# Search for a target band gap in a set of crystals that contain tin

Which of 10 crystals that contain tin has a band gap of 2.1 eV, within 0.2 eV? The band gap is calculated for one candidate at a time with HSE06@PBE in GPAW. The geometries were not optimised in these runs but taken from relaxations performed with r2SCAN.

Each candidate is listed below together with its known mean atomic mass.

\begin{tabular}{lrr}
\hline
candidate & structure & mean atomic mass (u) \\
\hline
HfSnO4 & Cm & 60.20 \\
RbK3Sn2I12 & P1 & 109.05 \\
SiGe2SnO8 & C2/c & 35.00 \\
SnSiO4 & I-4 & 35.13 \\
ZnSnAsP & Cc & 72.50 \\
HfSi2SnO8 & P2 & 40.11 \\
HfAl2SnO6 & P4/mmm & 44.72 \\
WSnO4 & Pnna & 61.09 \\
Zr2SiSnO8 & I-4m2 & 38.10 \\
SrAl2SnO6 & R32 & 35.63 \\
\hline
\end{tabular}

In earlier results for crystals that contain tin, the mean atomic mass and the band gap mostly move in opposite directions, so that a higher mean atomic mass tends to accompany a smaller band gap. This informs the choice of candidate.

The search starts with Zr2SiSnO8, and the result is 5.4 eV.

The result is too high, so a crystal with a higher mean atomic mass is taken next: ZnSnAsP, with a mean atomic mass of 72.50 u. It gives 1.0 eV.

From the last two results, a straight line indicates a mean atomic mass of roughly 63.90 u. WSnO4, whose mean atomic mass of 61.09 u is nearest among those left, gives 2.1 eV.

This is the crystal that was sought, and the search ends here.